Which of these 11 crystals that contain cadmium has a maximum zone-centre phonon frequency without LO shift of 580.7 cm⁻¹, to within 20.0 cm⁻¹? We find out by calculating candidates one after another with MACE-MPA-0+D3(BJ) in MACE 0.3.16. Earlier calculations give the following mean nearest-neighbour distance for each candidate.

```
candidate   structure  mean nearest-neighbour distance (Å)
MgZn2CdO4         R3m                                2.002
BeCd3O4          P3m1                                1.979
ZnCdSeS           R3m                                2.414
Mg3Zn2CdS6       P3m1                                2.392
HgCdSe2        Pmn2_1                                2.656
CdHgI4          P-4m2                                2.829
Zn3CdO4           R3m                                2.004
CdGe2SnN4          Cm                                1.942
Be4CdTe4S        Imm2                                2.352
TiCdCl2O2        Pmm2                                2.167
Zn2Cd4SeS5       P3m1                                2.454
```

Among crystals that contain cadmium, those with a larger mean nearest-neighbour distance mostly have a lower maximum zone-centre phonon frequency without LO shift, judging by earlier results. That shapes which candidate we try.

1. First up is TiCdCl2O2, with a maximum zone-centre phonon frequency without LO shift of 496.6 cm⁻¹.
2. Below target, so on to Zn3CdO4, where the mean nearest-neighbour distance is smaller (2.004 Å). It gives 567.7 cm⁻¹.

This crystal fits the requirement, which wraps up the search after two runs.